To find out at which biaxial strain in the (001) plane the mean nearest-neighbour distance of LiAl2Rh (Heusler) equals 2.586 Å to within 0.001 Å, a series of PBEsol calculations was run in VASP 6.6.1. Only the settings -1, 0, +1 and +2 % were available for the runs.

A first run was made at 0 % and gave 2.591 Å. It is known that stretching a crystal usually moves its atoms apart. As the current value was too high, this pointed towards -1 %, and that run returned 2.585 Å. This is close enough to the target of 2.586 Å, so the search ended after two runs. If one interpolates between the runs, the value of exactly 2.586 Å would lie at about -0.83 %.